Substitution energy across cadmium-doped crystals: locating a match

One candidate at a time, PET-OMat-S calculations in UPET give the substitution energy of 11 cadmium-doped crystals until one reaches 7.009 eV, within 0.300 eV.

Known from earlier calculations, the distance to the site's neighbours values of the candidates are as follows.

| candidate | crystal structure | defect | mean distance to neighbours (Å) |
|---|---|---|---|
| AgInTe2 | I-42d | Cd-doped, cell of 32 atoms | 2.8560 |
| Na2TaO3 | C2/m | Cd-doped, cell of 36 atoms | 2.6029 |
| Al2O3 | R-3 | Cd-doped, cell of 40 atoms | 2.1995 |
| GaInAsP | P3m1 | Cd-doped, cell of 32 atoms | 2.5862 |
| Al3GaO6 | R3 | Cd-doped, cell of 40 atoms | 2.2573 |
| MgHfB4 | Pmmm | Cd-doped, cell of 24 atoms | 2.5763 |
| ScSbO4 | I-4 | Cd-doped, cell of 48 atoms | 2.1832 |
| Al2GaInO6 | P-3m1 | Cd-doped, cell of 40 atoms | 2.1463 |
| Cu | fcc | Cd-doped, cell of 27 atoms | 2.6340 |
| Zr3Ag | P4/mmm | Cd-doped, −1% biaxial strain in the (001) plane, cell of 32 atoms | 3.1148 |
| InSb | zinc blende | Cd-doped, cell of 32 atoms | 2.8377 |

In earlier results on cadmium-doped crystals, distances to the site's neighbours and substitution energies mostly move in opposite directions: a larger distance to the site's neighbours, a lower substitution energy. That guides the choice.

A first run on Cd-doped Zr3Ag returns a substitution energy of -0.314 eV. The last result is below the target, so the search moves to a smaller distance to the site's neighbours. Cd-doped Al3GaO6, with 2.2573 Å, gives 3.829 eV. Below target, so Cd-doped Al2GaInO6 is chosen for its smaller distance to the site's neighbours of 2.1463 Å. It yields 6.900 eV. With this result, the crystal sought is identified.